For Be2C (antifluorite) we seek the strain along [111] under uniaxial stress that brings its mean nearest-neighbour distance to 1.855 Å, allowing a tolerance of 0.002 Å. The calculations are run with PET-OMAD-S in UPET. Runs are available at -2.25, -1.5, -0.75 and 0 % only, so the answer must be sought among these settings.

At -1.5 % the calculation gives 1.839 Å. Our value is too low at this stage. Since stretching a crystal usually moves its atoms apart, the next setting to try is -0.75 %, and it gives 1.854 Å. That result is close enough to the target of 1.855 Å, and the search ends after two runs.